**Mg2SiSnN4 (I-4): locating a target minimum direct gap as a function of pressure**

The pressure required for the minimum direct gap of Mg2SiSnN4 (I-4) to reach 2.49 eV, within a tolerance of 0.01 eV, is located by a series of PBEsol runs in VASP. The accessible settings were limited to 0, 2, 4 and 8 GPa, and no intermediate values were considered.

The first run, at 0 GPa, gives 2.41 eV. The value from the first run at an extreme setting was found to be too low, which left settings on one side only. 2 GPa was taken next and gave 2.49 eV. This result is within the tolerance, so the search was concluded.